This section searches 11 crystals of space group Cc for a band gap of 0.52 eV within 0.10 eV, calculating one candidate after another with PBE in CP2K 2026.2. Before the calculations reported here, each structure was relaxed using PBEsol.

Known mean atomic mass of the candidates:

```
candidate	mean atomic mass (u)
HfSiN2O	50.1
GaCuTeSe	85.0
TiSiN2O	24.0
Cd4SiS6	60.9
AlAuS3	64.0
MgZn2O3	33.8
SiGe5P8	45.6
AlGaInN3	42.3
In3AsP2	80.2
TaNbB2	73.9
ZrSiN2O	32.7
```

Rule from earlier results, limited to crystals of space group Cc: a higher mean atomic mass mostly goes with a smaller band gap. This rule guides the choice.

Calculation begins with ZrSiN2O, which gives 3.40 eV. Too high. Next: TaNbB2, with a higher mean atomic mass (73.9 u). Result: 0.00 eV. A linear estimate gives about 67.6 u for the mean atomic mass required. Among the candidates not yet calculated, AlAuS3 is closest at 64.0 u. Its result is 0.17 eV. From a straight line through the two latest results, the mean atomic mass sought is about 43.6 u, so AlGaInN3, whose mean atomic mass of 42.3 u is nearest among those remaining, is calculated next. It gives 1.76 eV. A straight line through the last two results puts the target at a mean atomic mass of about 59.2 u. Of the crystals left, Cd4SiS6 comes nearest, with 60.9 u, and gives 1.53 eV. The closest result, 0.17 eV, belongs to AlAuS3. According to the results and the rule that guided the search, the wanted crystal should have a mean atomic mass of at least 60.9 u and at most 64.0 u. Since no untried candidate lies in this range, the search ends here, after five runs.